### Choice of strain along [001] under uniaxial stress to reach a specified volume per atom for IrO2 (rutile)

The aim is to find the strain along [001] under uniaxial stress at which the volume per atom of IrO2 (rutile) reaches 10.298 Å³, to within 0.006 Å³. This is answered with LDA calculations in SIESTA 5.4.2. Runs may be carried out at -2, -1, 0, +1 and +2 %, and at no other settings.

A first calculation at 0 % returns 10.264 Å³. The value so far is too low. Since stretching a crystal usually gives it more volume, the next setting lies on the side this indicates, and +2 % gives 10.329 Å³. A straight line through the last two runs reaches the target at about +1.0 %. The nearest available setting is +1 %, which gives 10.294 Å³. That lies within tolerance of the target of 10.298 Å³, and the search stops after three runs.

The runs described above are listed in the table below in the order in which they were carried out.

```
strain (%)  volume per atom (Å³)
0                         10.264
2                         10.329
1                         10.294
```